Search for a target net spin moment per atom among crystals that contain ruthenium

We search 13 crystals that contain ruthenium for a net spin moment per atom of 0.24 μB, within 0.03 μB, calculating one candidate at a time with vdW-DF-C09 in SIESTA. All calculations start from structures relaxed with PBEsol. Values of the density of states near the Fermi level for all candidates were available from earlier calculations and are collected below.

| candidate | structure | DOS within 0.2 eV of the Fermi level (states/eV per atom) |
|---|---|---|
| Co7Ru | P4/mmm | 1.5 |
| FeRuBi2O6 | R3 | 0.6 |
| SrCaRu2O6 | I-42m | 0.7 |
| Sr2RuSnO6 | I4/m | 0.5 |
| Ni2Cu2Ru | I4/mmm | 1.3 |
| Co4Ru | C2/m | 1.5 |
| GaRu3 | Fm-3m | 0.9 |
| FeRuSb2O6 | R3 | 0.6 |
| AlRuBi2O6 | R-3 | 0.4 |
| SrRuO3 | I4/mcm | 0.6 |
| FeRuAs2O6 | R3m | 0.6 |
| AlRu3 | Fm-3m | 1.0 |
| VRuBi2O6 | P4/mmm | 0.6 |

Among crystals that contain ruthenium, a higher density of states near the Fermi level has mostly gone with a larger net spin moment per atom in earlier results, and the search uses this as a guide.

1. The first candidate is AlRu3, with a net spin moment per atom of 0.30 μB.
2. This is too high, so a crystal with a lower density of states near the Fermi level is next: SrCaRu2O6, with a density of states near the Fermi level of 0.7 states/eV per atom. It gives 0.24 μB.

This result lies within the tolerance, so this crystal is the one looked for.